The biaxial strain in the (001) plane at which the mean nearest-neighbour distance of Rb2Se (antifluorite) reaches 3.485 Å, within 0.003 Å, was determined by calculations with r2SCAN in GPAW. Only -1.2, 0, +1.2 and +2.4 % are available as settings for these runs.

A value of 3.478 Å was obtained from the first run, at 0 %.

So far the value is too low. The next setting, +1.2 %, was picked on the side indicated by the fact that stretching a crystal usually moves its atoms apart, and it gave 3.495 Å. The search ended without a suitable setting. The results for 0 % and +1.2 %, which are neighbours among the available settings, enclose the target of 3.485 Å, yet both lie outside the tolerance. 0 % comes closest, at 3.478 Å, and linear interpolation between the two gives about +0.5 % for the target.